At which biaxial strain in the (001) plane does MgZnCd2Te4 (I-4) have a minimum direct gap of 1.104 eV, within 0.001 eV? Calculations with PBE in VASP provide the answer. The calculations can only be run at the following settings: -1, -0.5, 0, +0.5 and +1 %.

The first run, at 0 %, gives 1.098 eV. This value lies below the target. One run alone does not tell us in which direction to go, so we try +1 % next and obtain 1.023 eV. Since the last step took us the wrong way, we go to the other side, to -0.5 %, and obtain 1.102 eV. The last step went the right way but not far enough, so the next run is at -1 %, further on. It gives 1.104 eV. This result is close enough to the target of 1.104 eV, and the search stops after four runs.